Target: a mean nearest-neighbour distance of 1.9694 Å ± 0.0010 Å for YTaO4 (P2/c). Parameter varied: biaxial strain in the (010) plane. Method: PBEsol, VASP. Only the settings -1.2, 0, +1.2 and +2.4 % are available for the calculations.

The first run is made at 0 % and gives 1.9781 Å.

The current result is too high. It is known that stretching a crystal usually moves its atoms apart, so the search moves to -1.2 %, where the value is 1.9693 Å. That lies within the tolerance, and no further runs are needed.